Which of 10 crystals that contain tellurium has an effective hole mass of 0.361 mₑ, within 0.010 mₑ? The effective hole mass is calculated with PBEsol+D3(BJ) in GPAW, one candidate at a time. Structures were not relaxed with the method used here but earlier, with PBEsol.

Earlier calculations give the band gap of each candidate, listed in the table below.

```
candidate	structure	band gap (eV)
MgBeCd2Te4	P3m1	1.2
Li2GaInTe4	I-4	1.6
ZnCdSnTe3	P3m1	0.6
ZnBeCdTe3	P3m1	1.2
Cd3Te2Se	Imm2	0.5
MgZn2BeTe4	P3m1	1.6
MgCd2Te3	Imm2	1.2
MgZn2Te3	P3m1	1.3
Zn3HgTe2Se2	Pmm2	0.3
MgZnCdTe3	P3m1	1.0
```

For crystals that contain tellurium, the band gap and the effective hole mass mostly rise together in earlier results, with a larger band gap going with a larger effective hole mass. The choice below follows this. As a first candidate, MgBeCd2Te4 gives 0.287 mₑ. Too low. A larger band gap is needed, so Li2GaInTe4 (1.6 eV) is next, giving 0.363 mₑ. This crystal matches the target of 0.361 mₑ within the tolerance, so it is the one we were looking for.